# Searching crystals that contain indium for a given maximum zone-centre phonon frequency without LO shift

Among 15 crystals that contain indium, the goal is a maximum zone-centre phonon frequency without LO shift of 813.45 cm⁻¹, within 20.00 cm⁻¹. Candidates are calculated individually with r2SCAN using the unnamed code. For each candidate we already have the volume per atom from earlier calculations:

| candidate | volume per atom (Å³) |
|---|---|
| GaInN2 (P3m1) | 13.450 |
| Ga2InN3 (Imm2) | 12.644 |
| Sc2Ga2InN5 (C2/m) | 10.887 |
| ScAl2InO6 (Cm) | 10.629 |
| InAlN2 (P-6m2) | 12.591 |
| NaInS2 (I-42d) | 26.506 |
| GaInN2 (R-3m) | 10.983 |
| AlIn3As4 (P-43m) | 26.928 |
| GaIn3Sb4 (R3m) | 33.650 |
| InAu2Sb (P-6m2) | 22.879 |
| Ga2In5N7 (R3m) | 14.389 |
| GaInAg2S4 (I-4) | 23.042 |
| AlGaIn2AsN3 (Cm) | 15.452 |
| Y2InN3 (P-3m1) | 13.939 |
| Y2ScInN4 (Cm) | 13.377 |

Among crystals that contain indium, the earlier results show a trend: a larger volume per atom mostly comes with a lower maximum zone-centre phonon frequency without LO shift. This tells us where to look.

First up is AlIn3As4, and its maximum zone-centre phonon frequency without LO shift is 328.01 cm⁻¹. This is too low. Going to a smaller volume per atom leads to ScAl2InO6, at 10.629 Å³, which gives 805.41 cm⁻¹. That is within tolerance, so this crystal is the answer to the search.